Among 14 crystals that contain carbon, one with a Young's modulus of 78 GPa, within 10 GPa, was searched for by calculating candidates one by one with PET-OMAD-S in UPET. The formation energy of each candidate, known from earlier calculations, is listed in the following table.

\begin{tabular}{lrr}
\hline
candidate & structure & formation energy (eV/atom) \\
\hline
Ti5V2C2N5 & R3m & -1.50 \\
Pb3C & Pm & 0.68 \\
Nb4Si3C & Pm-3m & -0.11 \\
Ta2NbW3C5 & P1 & -0.32 \\
HfTiNb2C2N2 & P3m1 & -1.17 \\
ZrAlWC & P-6m2 & -0.41 \\
Si9C & Cm & 0.09 \\
Zr3VC4 & Cmmm & -0.76 \\
Hf2Ti2CN & P2 & -1.02 \\
Hf4Mo2CN5 & P-3m1 & -1.19 \\
WSiC2 & P-4m2 & 0.28 \\
Hf2TaC3 & Immm & -0.96 \\
Hf3TiCN3 & P4mm & -1.72 \\
ScRh6Te2C2 & Pm & -0.14 \\
\hline
\end{tabular}

Guided by earlier results for crystals that contain carbon, candidates were chosen on the basis that a higher formation energy mostly goes with a lower Young's modulus among them.

With Ta2NbW3C5 as the first candidate, the Young's modulus is 431 GPa. Next, Pb3C was chosen for its higher formation energy of 0.68 eV/atom, since the previous value was too high. It yields 14 GPa. Following the linear estimate of about 0.53 eV/atom for the formation energy, the next candidate was WSiC2 (0.28 eV/atom), which yields 68 GPa. No other candidates were needed, because this crystal meets the target of 78 GPa within the tolerance.